Tuning LaAlO3 (cubic perovskite) to a chosen effective hole mass by varying the share of La replaced by Lu

The question here is at which share of La replaced by Lu the effective hole mass of LaAlO3 (cubic perovskite) reaches 0.832 mₑ, within 0.005 mₑ. We answer it with HISS calculations in the unnamed code. The crystal structures were relaxed beforehand with HSE06. Runs can be done at 0, 25, 50, 75 and 100 %, but not at any setting in between or beyond.

The first run, at 50 %, gives 0.782 mₑ. We are below the target, and with only one run we cannot say which way to go. Trying 100 % gives 0.730 mₑ. A linear estimate from the last two runs points to about 2 %. We use 0 %, the nearest setting we can run, and obtain 0.832 mₑ. That falls close enough to 0.832 mₑ, and the search is done.